Here we search among crystals. There are 12 crystals of space group Im-3 to choose from. We want a lattice parameter a of 7.6511 Å (within 0.0700 Å). Each calculation uses MACE with MACE-MPA-0 and covers one candidate.

Each candidate's mean atomic mass is known in advance. The table gives it:

| candidate | mean atomic mass (u) |
|---|---|
| RhSb3 | 117 |
| CaCu3Pt4O12 | 60 |
| LaOs4P12 | 75 |
| Hf4Hg3SnO12 | 81 |
| YOs4P12 | 72 |
| EuOs4Sb12 | 140 |
| MgV4Mn3O12 | 29 |
| LaFe4As12 | 74 |
| Hf4Cu3SnO12 | 61 |
| NbAl12 | 32 |
| Hf4Zn3SnO12 | 61 |
| SrV4Mn3O12 | 32 |

Among crystals of space group Im-3, a higher mean atomic mass mostly goes with a larger lattice parameter a. This guides our choice.

We start with LaFe4As12. The result is 8.3311 Å. Above the target, so the next candidate should have a lower mean atomic mass. NbAl12, at 32 u, gives 7.6028 Å. This crystal meets the target, 7.6511 Å, and we stop after two runs.